Which of these 15 crystals of space group Cmmm has a volume per atom of 16.132 Å³, within 0.400 Å³? To answer that, the candidates were calculated one at a time with AM05 in SIESTA 5.4.2.

For each candidate, the mean atomic mass is already known, as listed below.

```
candidate	mean atomic mass (u)
VSi	39.5
GeSnO4	42.6
ScNbO4	33.6
Cd2PbS3	88.0
TiMo	71.9
TaAg	144.4
Lu2CoRu5B4	79.8
ZnCdF4	42.3
NbSiO4	30.8
TaNbMo2	116.4
AlIn3Au2	127.6
VSnO4	38.9
NbSeO	62.6
Ta2O5	63.1
YTaO4	55.6
```

Earlier results for crystals of space group Cmmm show that those with a higher mean atomic mass mostly have a larger volume per atom. That gives a sensible way to choose which candidate to try.

For the first run I took YTaO4, and the result is 13.168 Å³. The result is below the target. I therefore moved to a crystal with a higher mean atomic mass, namely Lu2CoRu5B4 (79.8 u), which gives 12.322 Å³. This time the rule of thumb failed: Lu2CoRu5B4 ended up further from the target. Clearly there is more to it than the mean atomic mass, but the search continues. Since the value falls short, the next candidate is TaNbMo2, whose mean atomic mass of 116.4 u is higher. The result is 16.331 Å³. This crystal is the answer, since its result is within the tolerance of the target.